Screening films that contain aluminium by ionisation energy

Using GPAW with PBE0@PBE, we calculate the ionisation energy of 9 films that contain aluminium, one at a time, looking for a value of 5.3 eV within 0.1 eV. The geometries come from an earlier relaxation with PBEsol.

For each candidate the band gap is known from earlier work, and the values are shown below.

| candidate | crystal structure | film | band gap (eV) |
|---|---|---|---|
| Al3In2B5N10(11-20) | – | 7 Å, In at the surface | 2.474 |
| Al4N3F3(100) | C2 | 16.2 Å | 3.717 |
| Al2GaIn3As3P3(010) | Cm | 6.1 Å | 1.697 |
| AlInAsP(010) | Pm | 10.2 Å | 2.114 |
| Al2GaP3(11-20) | P3m1 | 3.9 Å | 3.532 |
| Al3In2As5(100) | Imm2 | 6.2 Å | 1.553 |
| CaLiAlF6(11-20) | P312 | 5.0 Å | 9.129 |
| TaAlO4(010) | Pbcn | 5.6 Å | 7.068 |
| Al6SbAsP4(010) | Cm | 17.9 Å | 1.849 |

For films that contain aluminium, previous calculations suggest that the band gap and the ionisation energy tend to rise together. We choose the next candidate on that basis. First, Al4N3F3(100) is calculated, giving an ionisation energy of 6.1 eV. This is too high, so the next candidate should have a smaller band gap: Al3In2B5N10(11-20), with 2.474 eV. It gives 5.3 eV. As this falls within the tolerance, the search ends with this crystal, after two runs in total.